Search over 14 germanium-doped crystals for a substitution energy of 1.332 eV within 0.100 eV. Method: r2SCAN in the unnamed code, one candidate per run. From earlier calculations, the candidates have the following distances to the site's neighbours.

```json
[
  {"candidate": "Al3BN4", "crystal structure": "Cmc2_1", "defect": "Ge-doped, cell of 64 atoms", "mean distance to neighbours (Å)": 1.871},
  {"candidate": "ZnCuAgSnSe4", "crystal structure": "I-4", "defect": "Ge-doped, cell of 32 atoms", "mean distance to neighbours (Å)": 2.425},
  {"candidate": "TiTa2Si2", "crystal structure": "P4/mbm", "defect": "Ge-doped, cell of 30 atoms", "mean distance to neighbours (Å)": 2.629},
  {"candidate": "SrSnO3", "crystal structure": "Imma", "defect": "Ge-doped, cell of 30 atoms", "mean distance to neighbours (Å)": 1.932},
  {"candidate": "In4CdP4S", "crystal structure": "R3m", "defect": "Ge-doped, cell of 40 atoms", "mean distance to neighbours (Å)": 2.439},
  {"candidate": "ThSiS", "crystal structure": "I4/mmm", "defect": "Ge-doped, cell of 30 atoms", "mean distance to neighbours (Å)": 2.951},
  {"candidate": "Zr5Si3", "crystal structure": "P6_3/mcm", "defect": "Ge-doped, cell of 48 atoms", "mean distance to neighbours (Å)": 2.950},
  {"candidate": "NbReSi", "crystal structure": "P-62m", "defect": "Ge-doped, cell of 27 atoms", "mean distance to neighbours (Å)": 2.571},
  {"candidate": "LaAsO4", "crystal structure": "I4_1/a", "defect": "Ge-doped, cell of 24 atoms", "mean distance to neighbours (Å)": 1.763},
  {"candidate": "Al2In2AsP3", "crystal structure": "Pmm2", "defect": "Ge-doped, cell of 32 atoms", "mean distance to neighbours (Å)": 2.471},
  {"candidate": "B2PN", "crystal structure": "P3m1", "defect": "Ge-doped, cell of 36 atoms", "mean distance to neighbours (Å)": 1.962},
  {"candidate": "Si2CN4", "crystal structure": "Aea2", "defect": "Ge-doped, cell of 28 atoms", "mean distance to neighbours (Å)": 1.649},
  {"candidate": "AlP", "crystal structure": "NiAs type", "defect": "Ge-doped, cell of 48 atoms", "mean distance to neighbours (Å)": 2.594},
  {"candidate": "TiFe4Si3", "crystal structure": "P4/mmm", "defect": "Ge-doped, cell of 32 atoms", "mean distance to neighbours (Å)": 2.402}
]
```

In earlier results for germanium-doped crystals, distances to the site's neighbours and substitution energies mostly move in opposite directions, a larger distance to the site's neighbours going with a lower substitution energy. This guides the choice.

The first run, for Ge-doped ThSiS, gives −0.263 eV.

Too low. Next is Ge-doped TiFe4Si3, whose distance to the site's neighbours is smaller (2.402 Å). Result: 1.344 eV.

This matches 1.332 eV within the tolerance, so this crystal is the one looked for.